### Matching a wanted surface energy within films that contain tin

We have 14 films that contain tin and want one whose surface energy is 1.50 J/m², give or take 0.05 J/m². The surface energy is calculated with PET-MAD-S 1.6 in UPET 0.3.1, one candidate at a time.

From previous calculations we know the mean nearest-neighbour distance for every candidate. Here they are:

| candidate | crystal structure | film | mean nearest-neighbour distance (Å) |
|---|---|---|---|
| SnTe(001) | rock salt | 9.4 Å | 3.097 |
| Sn4PbTe5(110) | I4/mmm | 9.7 Å | 3.111 |
| Al2CdSnSb4(010) | Cm | 11.2 Å | 2.690 |
| NbSn2(010) | Fddd | 9.9 Å | 2.819 |
| AuSn4(001) | Ccce | 13.3 Å | 2.791 |
| PbSnS2(10-10) | R-3m | 4.8 Å | 2.616 |
| Ca2SnO4(010) | Pbam | 9.7 Å | 2.122 |
| CdSnBiP(11-20) | R3m | 6.7 Å | 2.603 |
| Pt2SiSn(100) | Pmn2_1 | 7.2 Å | 2.442 |
| Si2Ge3Sn2C(010) | Cm | 9.7 Å | 2.226 |
| PdSn(100) | Pnma | 9.1 Å | 2.673 |
| CdCu2Sn(11-20) | P-6m2 | 4.2 Å | 2.539 |
| Sn3PbO8(010) | Cmmm | 3.5 Å | 2.032 |
| SnPb2Se3(11-20) | P-3m1 | 8.5 Å | 2.807 |

We lean on earlier results for films that contain tin, in which a larger mean nearest-neighbour distance mostly goes together with a lower surface energy. The search opens with CdSnBiP(11-20). Its surface energy is 0.51 J/m². To bring the value up to the target, we chose a crystal with a smaller mean nearest-neighbour distance, namely Sn3PbO8(010) at 2.032 Å. The result is 1.50 J/m². This crystal meets the target of 1.50 J/m², which completes the search.